We search for the pressure at which the mean nearest-neighbour distance of Lu2MgO4 (I4/mmm) equals 1.955 Å within 0.001 Å, using LDA in VASP. Runs can only be done at 0, 1.5, 3, 4.5 and 6 GPa. Nothing in between is available.

A first run at 0 GPa gives a value of 1.964 Å.

We know that pressure usually brings the atoms closer together. With the value so far too high, the next setting to try is 1.5 GPa. It gives 1.959 Å.

The linear estimate from the last two runs puts the target near 2.7 GPa. We run at 3 GPa, the closest setting, and obtain 1.955 Å.

That is close enough to the target of 1.955 Å, so the search stops here after three runs.